The task is to find, among 15 crystals of three elements, a crystal whose minimum direct gap is 2.187 eV. A deviation of 0.080 eV is allowed. The calculations use r2SCAN in GPAW 26.7.0, one crystal after another. The structures used here come from an earlier relaxation with PBE+D3(BJ). We start from the mean atomic mass, which is known for all candidates:

```
candidate,structure,mean atomic mass (u)
Al3Ga5S8,P3m1,42.88
WTeS,P6_3mc,114.50
WTeS,R3m,114.50
TaAsCl8,P2,53.95
Au2WS4,P-42m,100.86
WMoS4,P-6m2,68.01
Cd2AsI,R3m,106.66
Bi2Te2Se,R3m,150.43
TaSbCl8,P2,58.63
Mo2Se3S,P3m1,76.81
Mg2PI,P3m1,51.62
TaBiCl8,P2,67.35
Sn2Se3S,P3m1,84.40
ZnSnO2,P4mm,54.02
LiScBr4,Cmmm,61.92
```

To choose, we look at earlier results for crystals of three elements. There, a smaller minimum direct gap mostly goes with a higher mean atomic mass.

First we calculate Sn2Se3S. This gives 1.238 eV. This is too low. So we pick a crystal with a lower mean atomic mass: Al3Ga5S8, with 42.88 u. It gives 2.532 eV. A straight line through the last two results puts the target at a mean atomic mass of about 53.95 u. Of the crystals left, TaAsCl8 comes nearest, with 53.95 u. It gives 2.546 eV. For TaAsCl8 the value moved the wrong way. The rule of thumb fails here. The mean atomic mass alone does not decide the result. We continue. We are too high. A crystal with a higher mean atomic mass should help. WMoS4 has 68.01 u and gives 1.641 eV. The last two results define a straight line. On it, the target falls at a mean atomic mass of about 59.53 u. TaSbCl8 comes closest, with 58.63 u, and gives 2.230 eV. This crystal is the one we were looking for.